### Al8Te2Se5S (Pm): finding the strain along [100] under uniaxial stress that gives the wanted mean nearest-neighbour distance

Here we look for a strain along [100] under uniaxial stress that brings the mean nearest-neighbour distance of Al8Te2Se5S (Pm) to 2.477 Å. The tolerance is 0.001 Å. The runs use PBE+D3(BJ) in VASP 6.6.1. Only a fixed set of settings can be run: 0, +1.5, +3 and +4.5 %.

We start at +3 %. The result is 2.472 Å. The last value was too low. Since stretching a crystal usually moves its atoms apart, the right move is toward +4.5 %. The result there is 2.477 Å. This is close enough to the target of 2.477 Å, and we stop after two runs.